Here we search for the biaxial strain in the (0001) plane that gives Co3CuAg2 (P3m1) a strain normal to the plane of −0.682 %, to within 0.100 %. The calculations are done with EAM, using LAMMPS. Before we look for an answer, keep in mind that calculations can only be run at a fixed set of settings, namely -1.6, -0.8, +0.8 and +1.6 %.

Our first calculation is at +1.6 %, and the result is −1.417 %.

The value so far is too low. We know that a crystal that is stretched in a plane usually gets thinner across it, so the next setting should lie on the side this points to. We try −0.8 %, which gives 0.693 %.

A linear estimate from the last two runs puts the target at about +0.76 %. The nearest setting we can use is +0.8 %, which gives −0.703 %.

That result lies within the tolerance, and we can stop here. The search took three runs.